PET-MAD-S 1.6 calculations in UPET are used to find at which biaxial strain in the (10-10) plane the density of AlGa2Sb3 (P3m1) equals 5.12 g/cm³, within 0.01 g/cm³. The accessible settings are limited to -1, 0, +1 and +2 %, and no intermediate values can be run.

The first run, at 0 %, gives 5.05 g/cm³.

Physically, stretching a crystal usually lowers its density. The value so far being too low, the next run uses -1 % and produces 5.12 g/cm³. This meets the target of 5.12 g/cm³ within the tolerance, and no further runs are needed after two runs.